We looked for the strain along [001] under uniaxial stress that brings the volume per atom of SrCoNO2 (P4/mmm) to 10.901 Å³ (tolerance 0.007 Å³), calculating with PBEsol in VASP 6.6.1. Calculations can only be run at the following settings: -1, 0, +1 and +2 %.

Starting at 0 %, we obtain 10.962 Å³.

The current value is too high. As stretching a crystal usually gives it more volume, -1 % is the sensible next step, and it gives 10.905 Å³.

That falls within the tolerance, which ends the search after two runs.